## Screening of crystals of space group C2/c by band gap

The question addressed was which of 11 crystals of space group C2/c would have a band gap of 5.8 eV with a tolerance of 0.2 eV. Calculations with PBEsol in the unnamed code were performed on one candidate at a time. Values of the mean atomic mass, already known for every candidate, are given in the table below.

| candidate | mean atomic mass (u) |
|---|---|
| SiO2 | 20.0 |
| CuO | 39.8 |
| LaMnO3 | 48.4 |
| BaS2 | 67.2 |
| Ga | 69.7 |
| Rb | 85.5 |
| Li2ZrO3 | 25.5 |
| Mg2NbN3 | 30.6 |
| CaC2 | 21.4 |
| H2CBr2 | 34.8 |
| PdP2 | 56.1 |

Earlier work on crystals of space group C2/c had shown a general tendency for a higher mean atomic mass to accompany a smaller band gap, and the search followed this tendency. For Rb, the first candidate, the calculated band gap was 0.0 eV. To raise the result, a candidate with a lower mean atomic mass was selected, namely Li2ZrO3 (25.5 u). It gave 3.9 eV. As the value fell short of the target, the next candidate was SiO2, whose mean atomic mass was lower at 20.0 u. The result was 5.7 eV. This crystal matched the target of 5.8 eV, and the search ended after three runs.